This section searches 15 crystals that contain oxygen for a density of 3.52 g/cm³, with a tolerance of 0.20 g/cm³. The density of each candidate is computed in turn with VASP at the PBEsol+D3(BJ) level.

The following table gives the known mean atomic mass of every candidate.

```
candidate                  mean atomic mass (u)
MnO (rock salt)                            35.5
HfO2 (P4_2/mnm)                            70.2
BaZrO3 (cubic perovskite)                  55.3
BiClO (P4/nmm)                             86.8
Fe2O3 (R-3c)                               31.9
CoO (I4/mmm)                               37.5
PbO2 (rutile)                              79.7
HfO2 (P2_1/c)                              70.2
SnO2 (rutile)                              50.2
Al2O3 (P-6m2)                              20.4
CaO (I4_1md)                               28.0
SnO (P4/nmm)                               67.4
BaTiO3 (P1)                                46.6
BaTiO3 (P4mm)                              46.6
GaHO2 (Pmn2_1)                             25.7
```

The choice was guided by earlier results for crystals that contain oxygen, in which a higher mean atomic mass mostly comes with a higher density.

GaHO2 is calculated first. Its density is 5.54 g/cm³. Since the value is too high, the next candidate should have a lower mean atomic mass. Al2O3 (20.4 u) is chosen and gives 3.36 g/cm³. Al2O3 meets the target with 3.36 g/cm³.